Among 13 films that contain zinc, we seek a work function of 4.449 eV, within 0.070 eV. Each trial is one PBE calculation in VASP. Start from mean nearest-neighbour distance, known for each candidate from earlier calculations.

| candidate | crystal structure | film | mean nearest-neighbour distance (Å) |
|---|---|---|---|
| TiZn(110) | CsCl type | 4.4 Å | 2.6356 |
| ZnNiCuPt(110) | Pmm2 | 6.5 Å | 2.5720 |
| ZnFeNiSn(110) | P4mm | 4.3 Å | 2.4839 |
| ZnBe3O4(010) | Amm2 | 10.2 Å | 1.6270 |
| GdZn(110) | CsCl type | 7.7 Å | 3.0733 |
| Mn2ZnNi(110) | P4/mmm | 4.1 Å | 2.4725 |
| ZnNi(110) | – | 12 Å, Zn at the surface | 2.4960 |
| ZnBi2O6(001) | P4_2/mnm | 9.9 Å | 2.0761 |
| Mn3Zn3Te4S2(10-10) | – | 11 Å, S at the surface | 2.5610 |
| YZn4Au(11-20) | P6/mmm | 8.8 Å | 2.6999 |
| ZnCo(10-10) | NiAs type | 9.0 Å | 2.4657 |
| ZnPtSn2(11-20) | P-3m1 | 4.4 Å | 2.6443 |
| LaZnNi(10-10) | P-62m | 12.6 Å | 2.7091 |

Use the trend found earlier for films that contain zinc: a larger mean nearest-neighbour distance mostly means a smaller work function. First, ZnBi2O6(001). Its work function comes out as 6.794 eV. Since the value is too high, LaZnNi(10-10) follows, its mean nearest-neighbour distance being larger at 2.7091 Å. It yields 2.716 eV. By a straight line through the last two points, the target needs a mean nearest-neighbour distance near 2.4401 Å. ZnCo(10-10), with 2.4657 Å, is closest among the rest and yields 4.457 eV. This crystal meets the tolerance and ends the search.